To see at which share of Sn replaced by In GeSn (Pmma) attains a lattice parameter b of 4.323 Å, within 0.003 Å, we run a sequence of calculations with LDA in CP2K 2026.2. The calculations are limited to a fixed set of settings, namely 0, 6.25, 12.5 and 25 %, and no values in between are available.

A first run at 12.5 % yields 4.275 Å. The value is below the target. With a single point the direction is not yet known, so a second run follows at 6.25 %. It gives 4.267 Å.

The step led away from the target, so we switch to 25 % on the other side, which gives 4.322 Å. With this the target of 4.323 Å is reached within the tolerance, and the search ends after three runs.